# HfWO4 (P4/nmm): finding the biaxial strain in the (001) plane that gives the wanted volume per atom

The volume per atom of HfWO4 (P4/nmm) should come to 10.012 Å³ (tolerance 0.020 Å³). The biaxial strain in the (001) plane is varied, and each setting is calculated with PBEsol in VASP. The available settings are -1, 0, +1 and +2 %, and no others can be run.

Starting at 0 %, the calculation gives 10.156 Å³.
So far the value is too high. Known from physics: stretching a crystal usually gives it more volume. Next run uses −1 % and gives 10.024 Å³.
This meets the target of 10.012 Å³. Search ends.